For TiTaAl2 (Pmmm), the pressure is sought at which the volume per atom equals 16.182 Å³, with a tolerance of 0.030 Å³. The values are obtained from calculations with r2SCAN+rVV10 in VASP 6.6.1. Results can be obtained at 0, 1.5, 3 and 6 GPa, and at no other settings.

At 3 GPa, the first run produces a value of 15.878 Å³. It is known that pressure lowers the volume per atom. As the value at this stage is too low, the search proceeds to 1.5 GPa, which gives 16.030 Å³. The last two runs, joined by a straight line, indicate the target at roughly 0.0 GPa. The closest setting that can be used is 0 GPa, where the result is 16.194 Å³. With this result the target of 16.182 Å³ is met within the tolerance, and the search is complete.

The complete set of runs is given in the table below, in chronological order.

```
pressure (GPa)	volume per atom (Å³)
3	15.878
1.5	16.030
0	16.194
```